At which biaxial strain in the (0001) plane does the volume per atom of AlGa2As3 (P3m1) reach 22.241 Å³, within 0.040 Å³? PBEsol calculations in VASP answer this. No setting other than -2.25, -1.5, -0.75 and 0 % can be run.

Run one, at 0 %: 22.762 Å³. The value so far is too high. Since stretching a crystal usually gives it more volume, the next run uses -1.5 %, which gives 22.248 Å³. The result lies close enough to 22.241 Å³, within the tolerance, and the search is complete.